Starting from 12 crystals that contain arsenic, candidates were calculated one by one with revPBE+D3(BJ) in GPAW to find one with a band gap of 0.24 eV, within 0.05 eV. The structures used here had first been relaxed with PBE. The table below gives the known mean atomic mass of each candidate.

```
candidate           mean atomic mass (u)
GaInAsP (R3m)                       72.6
Ga2AsN (R3m)                        57.1
Al4Sb3As (P-43m)                    68.5
Ga3InAsP3 (Amm2)                    61.5
Al2GaAs2P (P3m1)                    50.8
MgSnAs2 (I-42d)                     73.2
Ga4AsP3 (Amm2)                      55.8
AlAs (zinc blende)                  51.0
Ga2In2SbAs2P (C2)                   84.0
GaIn2As2N (I-4m2)                   77.2
In4AsP3 (Amm2)                      78.4
Sr2Ag2PbAs (P-6m2)                 112.2
```

Among crystals that contain arsenic, a higher mean atomic mass mostly went with a smaller band gap in earlier results, and the search made use of this. First, MgSnAs2 was calculated, giving 0.48 eV. The result was above the target, and the next candidate was chosen with a higher mean atomic mass. This was In4AsP3 (78.4 u), which gave 0.23 eV. This crystal met the target of 0.24 eV and was therefore the one sought.